Which of 8 crystals of the Cu3Au type has a degree of spin polarisation near the Fermi level of 11 %, to within 2 %? The degree of spin polarisation near the Fermi level is calculated with WC in Elk 10.4.9, one candidate at a time. The structures used here were relaxed in advance at the PBEsol level. The candidates, with their known mean atomic mass:

| candidate | mean atomic mass (u) |
|---|---|
| Fe3Ag | 68.85 |
| Co3Pt | 92.97 |
| ZnFe3 | 58.23 |
| MnZn3 | 62.77 |
| ZnNi3 | 60.36 |
| LiFe3 | 43.62 |
| ErGa3 | 94.11 |
| Fe3Au | 91.13 |

Earlier results suggest a rule for crystals of the Cu3Au type. Those with a higher mean atomic mass mostly show a higher degree of spin polarisation near the Fermi level, and the next candidate is picked accordingly.

First candidate: ZnFe3. It gives 16 %.

Since the value is too high, LiFe3 is chosen for its lower mean atomic mass of 43.62 u. Its result is 11 %.

That result meets the target of 11 %, and the search stops after two runs.